Screening crystals that contain silicon for a target band gap

The goal is a band gap of 5.668 eV, to within 0.200 eV, among 12 crystals that contain silicon. Candidates are calculated one after another with PBE+D3(BJ) in CP2K. Structures were relaxed beforehand with PBE. For all candidates, the mean atomic mass is known in advance:

| candidate | mean atomic mass (u) |
|---|---|
| SiO2 (I-4) | 20 |
| Si2GeC (P3m1) | 35 |
| Li2Al2SiGe3O12 (P1) | 25 |
| Si2GeN4 (spinel) | 26 |
| Si8GeC7 (Pm) | 24 |
| Si3GeO8 (Pmmm) | 24 |
| Si6GeSnO16 (Fmmm) | 26 |
| Si2N2O (Cmc2_1) | 20 |
| CaAl2SiPb (P3m1) | 66 |
| Si7PbC8 (P3m1) | 31 |
| SiC (wurtzite) | 20 |
| SiO2 (P3_221) | 20 |

Earlier results for crystals that contain silicon show that those with a higher mean atomic mass mostly have a smaller band gap. This guides the choice of candidates. Si7PbC8 comes first and gives 0.000 eV. Below the target. Next is SiO2 (I-4), whose mean atomic mass is lower at 20 u, with a result of 5.638 eV. The crystal fits the target 5.668 eV. The search is finished.